Calculations with PBEsol in GPAW tell us at which biaxial strain in the (0001) plane the Fermi velocity of CdSiAs2 (R3m) equals 3.77 ×10⁵ m/s within 0.02 ×10⁵ m/s. Only the settings -2.4, -1.2, 0, +1.2 and +2.4 % are available for a run, and the search stays within them.

The search begins at +2.4 %, which gives 3.73 ×10⁵ m/s.
The search starts at the end of the available range, but the value there is too low. As a result, every remaining candidate lies on one side, and +1.2 % comes next. It yields 3.78 ×10⁵ m/s.
The search ends here, since the result matches 3.77 ×10⁵ m/s within the tolerance.
Exactly 3.77 ×10⁵ m/s would correspond to about +1.44 %, interpolating between the runs.